Goal: among 11 crystals of space group P6_3mc, one with a band gap of 4.892 eV, within 0.100 eV. I run HSE06@PBE in GPAW on the candidates one after the other. Geometries: relaxed earlier with PBEsol, then kept fixed for these calculations. Candidates with their mean atomic mass, known in advance:

```
candidate,mean atomic mass (u)
SiCO4,17.3
Zn3HgTe4,113.4
AlGa2Sb3,88.6
CdHBrO,52.3
ZrC,51.6
Zn2Sn3O8,47.3
BeHgS2,68.4
Zn2CdSe3,80.0
Ca2SiO4,24.6
Mg2CdO3,34.8
LiBeSb,45.9
```

Earlier results for crystals of space group P6_3mc show that those with a higher mean atomic mass mostly have a smaller band gap. I use this to choose the next candidate.

I started with BeHgS2 and got 1.822 eV. Below target. Next candidate: Ca2SiO4, mean atomic mass 24.6 u, which is lower. It gives 4.930 eV. Close enough to 4.892 eV. This is the one.